We search for the share of Zn replaced by Cd that brings the lattice parameter a of ZnS (zinc blende) to 5.470 Å, with a tolerance of 0.030 Å. Each run uses TPSS in VASP 6.6.1. The calculations can be set up for the following settings and no others: 0, 25, 50, 75 and 100 %.

We start at 75 % and obtain 5.806 Å. This is too high, and one run does not show which way to go. A second run at 100 % gives 5.938 Å. The last two runs define a line that meets the target near 11 %. Running at 0 %, the nearest setting, gives 5.423 Å.

The results at 0 % and 75 % lie on either side of the target. The run at 50 %, between them, yields 5.677 Å. The target lies between the results at 0 % and 50 %, so the next run is at 25 %. It gives 5.551 Å. No available setting meets the target of 5.470 Å. It lies between the results for the neighbouring settings 0 % and 25 %, but both miss the tolerance. The best of the two is 0 %, which gives 5.423 Å. Linear interpolation places the target near 9 %.